We want to find the biaxial strain in the (001) plane at which the strain normal to the plane of IrGe (Pnma) comes to 0.60 %, to within 0.10 %, using PBEsol calculations in VASP. Only the settings -1, -0.5, +0.5 and +1 % are available for runs.

The search begins at +1 %, with a result of −1.12 %. Our current value was too low. Physics helps here: a crystal that is stretched in a plane usually gets thinner across it. That fixes the side of the next setting, −0.5 %, and the run there gave 0.62 %. That result falls inside the tolerance, and the search ends after two runs.